# Ni2Pt2Si3Ge (P4mm): adjusting biaxial strain in the (001) plane to reach a chosen strain normal to the plane

Task for Ni2Pt2Si3Ge (P4mm): tune the biaxial strain in the (001) plane until the strain normal to the plane hits -0.67 %, within 0.20 %. All runs use PBE in the unnamed plane-wave code. The setup allows runs at -2, -1, +1 and +2 % and at no other settings.

We start at -1 % and get 0.79 %. The current value is too high. Because a crystal that is stretched in a plane usually gets thinner across it, the search continues with +2 % and gets -1.35 %. The linear estimate from the last two runs points to +1.0 %. We run at +1 %, the closest setting we have, and get -0.69 %. The result falls within the tolerance, and the search ends.

The following table collects the runs above in chronological order.

```
strain (%)  normal strain (%)
-1                       0.79
2                       -1.35
1                       -0.69
```